## A crystal with a target ionisation energy among films with (010) faces

I wanted to find, among 9 films with (010) faces, one with an ionisation energy of 5.57 eV give or take 0.08 eV. Each candidate was calculated in turn with PBEsol+D3 in GPAW. I took the crystal structures from an earlier relaxation with PBE and did not relax them again.

For each candidate, the band gap is known from earlier calculations and is shown below.

```
candidate	crystal structure	film	band gap (eV)
LiBC5(010)	Amm2	11.5 Å	0.3
Zn3CdHg2Se6(010)	Cm	12.7 Å	0.9
SnSiO4(010)	Cmmm	9.8 Å	1.2
GaIn4As5(010)	Imm2	10.8 Å	0.6
Ga2Te3(010)	Cc	6.4 Å	0.5
GaIn2AsP2(010)	Imm2	8.3 Å	0.9
Sb4Te3Se3(010)	C2/m	6.2 Å	0.2
CaMgC4(010)	Cm	3.7 Å	3.2
AlGa3As2P2(010)	Cm	4.0 Å	1.9
```

Earlier results for films with (010) faces suggest that the ionisation energy is mostly higher when the band gap is larger. That guided my choice.

1. For SnSiO4(010), my first candidate, the ionisation energy is 7.06 eV.
2. Since the value is too high, the next choice is Sb4Te3Se3(010), whose band gap is smaller at 0.2 eV. The result is 4.66 eV.
3. A straight line through the last two results puts the target at a band gap of about 0.6 eV. Of the candidates left, GaIn4As5(010) comes nearest with 0.6 eV, and it gives 4.83 eV.
4. The value is too low, so Zn3CdHg2Se6(010) is tried next for its larger band gap of 0.9 eV. It gives 5.61 eV.

This crystal is the one I was searching for.